Search among films that contain arsenic for a target electron affinity

From 11 films that contain arsenic, a crystal with an electron affinity of 3.63 eV, within 0.04 eV, is to be found. Candidates are calculated singly with revTPSS in VASP. Structures relaxed beforehand with PBE were used. The table below lists the band gap of every candidate, as obtained in earlier calculations.

```
candidate         crystal structure                     film  band gap (eV)
CaMg2BiAs(11-20)                  –  10 Å, As at the surface          0.816
Al2AsP(11-20)                   R3m                    9.9 Å          0.894
Al2SbAs(100)                  P-4m2                   14.8 Å          0.526
Al5AsP4(100)                    I-4                   17.6 Å          0.609
B2SbAs(11-20)                   R3m                    7.2 Å          0.365
AlIn2AsP2(11-20)               P3m1                    8.3 Å          1.404
AlAs(110)               zinc blende                   22.3 Å          1.011
Ga3InAs4(010)                    Cm                    4.1 Å          1.868
AlGa2As3(010)                  Imm2                   12.2 Å          0.981
Al4SbAs2P(11-20)                R3m                   10.2 Å          0.508
Al3As2N(100)                  I-4m2                    9.4 Å          0.455
```

Earlier results for films that contain arsenic show that those with a larger band gap mostly have a smaller electron affinity. This is used to guide the choice of candidates.

1. Al2SbAs(100) is calculated first, giving 4.42 eV.
2. Too high. A larger band gap is chosen next, that of AlIn2AsP2(11-20) (1.404 eV), which yields 3.93 eV.
3. This is too high, so a crystal with a larger band gap is taken next: Ga3InAs4(010), with 1.868 eV. It gives 3.63 eV.

This matches 3.63 eV within the tolerance, so the search is concluded with this crystal.